Which of 12 crystals that contain antimony has an elastic constant C11 of 203 GPa, within 7 GPa? We calculate the elastic constant C11 with PET-OMat-S in UPET 0.3.1, one candidate at a time.

The table below lists the volume per atom for every candidate, taken from earlier calculations.

| candidate | structure | volume per atom (Å³) |
|---|---|---|
| Si3Sb4 | P31c | 30.2 |
| EuMnSb2 | I4/mmm | 26.5 |
| Ca2HgSb | Heusler | 28.2 |
| CuRhSbAs | P3m1 | 18.2 |
| HfCdSbN | P3m1 | 25.1 |
| LiLaSb2O7 | I-4m2 | 14.2 |
| ScNiSb | half-Heusler | 18.9 |
| CaFeSbF | P4/nmm | 18.2 |
| Ga4Sb2PN | R3m | 22.8 |
| Rb3SbSe4 | I-42m | 48.7 |
| LiMn2NiSb2 | R3m | 18.1 |
| BaRu2Sb2S | P4/mmm | 23.4 |

The choice of the next candidate follows a trend seen in earlier results for crystals that contain antimony: a larger volume per atom mostly comes with a lower elastic constant C11.

We begin with Si3Sb4, which gives 57 GPa.

Since the result falls short of the target, the next candidate has a smaller volume per atom. We take LiLaSb2O7 (14.2 Å³) and find 207 GPa.

This is the crystal the search looks for, and the search ends after two runs.